This search targets a volume per atom of 11.095 Å³ (within 0.008 Å³) for AlGa2N3 (Imm2) by varying the strain along [010] under uniaxial stress. All runs use r2SCAN+rVV10+SOC in the unnamed code. Calculations were feasible at -1, 0, +1 and +2 % and at no other setting.

A first calculation at 0 % results in 10.988 Å³. At this point my result was too low. It is known that stretching a crystal usually gives it more volume, so the next setting I chose was +1 %, and it yielded 11.042 Å³. The last two runs, joined by a straight line, put the target at roughly +2.0 %. At +2 %, the nearest available setting, I find 11.094 Å³. This is close enough to 11.095 Å³ to meet the tolerance, and I stopped there.